A crystal with an elastic constant C11 of 131.03 GPa, to within 10.00 GPa, is to be found among 14 crystals of space group R-3m. Each candidate is calculated in turn with MACE-MPA-0 in MACE 0.3.16.

Earlier calculations provide the volume per atom of every candidate. The values are shown below.

```
candidate	volume per atom (Å³)
Sc3In2N5	12.0
Y3In2N5	14.1
Hf5Si4N	17.3
SrCeH6	10.4
Fe3Ru3S8	15.8
VMoN2	9.4
Ga6O	21.2
Ti3V2CN4	9.4
Cd2AsBr	26.1
MnNiS2	14.9
Ni4CuAgSn2	14.1
NbV4N5	9.0
Li6ZnCd	17.7
BaMgSe2	28.4
```

For crystals of space group R-3m, earlier results indicate that the elastic constant C11 mostly falls as the volume per atom rises. Candidates were therefore chosen on this basis.

1. The calculation for the first candidate, Ga6O, yields 82.53 GPa.
2. The last value lies below the target. Moving to a smaller volume per atom, Li6ZnCd (17.7 Å³) is calculated, and 41.72 GPa is obtained.
3. The result for Li6ZnCd has moved away from the target, against the rule of thumb, so the volume per atom is not all that counts. The search is continued. A crystal with a smaller volume per atom is required, as the last value is too low. Ni4CuAgSn2, whose volume per atom is 14.1 Å³, yields 229.14 GPa.
4. The straight line through the two latest results indicates a volume per atom of about 16.0 Å³. Among those left, Fe3Ru3S8, at 15.8 Å³, is nearest. It yields 132.39 GPa.

The target of 131.03 GPa is matched within the tolerance by this crystal, and the search was closed after four runs.